This brief searches 12 crystals that contain cobalt for one whose mean nearest-neighbour distance is 2.472 Å, to within 0.010 Å. Each candidate is calculated in turn with PET-OMat-S, using UPET.

The table below lists the mean atomic mass of each candidate, which is already known.

```
candidate    structure  mean atomic mass (u)
CaFeCoP2         I-4m2                    43
VCoB2            I-4m2                    33
ScCoSn            Fmmm                    74
CoNiRu2Si8          Cm                    45
V3Co4MoSi4       P-43m                    50
Hf3Co3Si2Ge        P-6                    93
AlCoRu            I4mm                    62
Co5NiCu2          P2/m                    60
CoTe2             Pnnm                   105
CoGe             P2_13                    66
Co6NiPt          P-6m2                    76
Al5Co3Cu4         Cmm2                    47
```

The choice here is guided by earlier results for crystals that contain cobalt: a higher mean atomic mass mostly comes with a larger mean nearest-neighbour distance.

For CoTe2, the first candidate, the calculated mean nearest-neighbour distance is 2.579 Å. This is too high, so a crystal with a lower mean atomic mass is tried next: Hf3Co3Si2Ge, whose mean atomic mass is 93 u. It gives 2.514 Å. Too high. A lower mean atomic mass should help, so Co6NiPt (76 u) comes next and yields 2.482 Å. That matches the target of 2.472 Å, so this is the crystal that was sought.